# Finding the share of Cd replaced by Hg that gives CdS (rock salt) a chosen extinction coefficient at 193 nm

We look for the share of Cd replaced by Hg at which the extinction coefficient at 193 nm of CdS (rock salt) reaches 1.804, within 0.030, using r2SCAN in VASP 6.6.1. Only the settings 0, 25, 50, 75 and 100 % are available for runs.

At 50 %, the first result is 1.675. The value is below the target. With only one point, the direction is unclear, so we try 0 % and get 1.904. A straight line through the last two runs reaches the target at about 22 %. The nearest available setting is 25 %, which gives 1.823. Since this falls within the tolerance, no further run is needed.